At what biaxial strain in the (0001) plane does the density of TlSe (P6_3/mmc) come to 7.21 g/cm³, within 0.01 g/cm³? To find out, calculations were run with PET-OMAD-S in UPET. Calculations are available only at the settings -0.5, 0, +0.5 and +1 %.

The first run, at +0.5 %, gives 7.27 g/cm³.

The value so far is too high. Since stretching a crystal usually lowers its density, the next run used +1 %, which gave 7.21 g/cm³.

This meets the target of 7.21 g/cm³ within the tolerance, and the search concludes after two runs.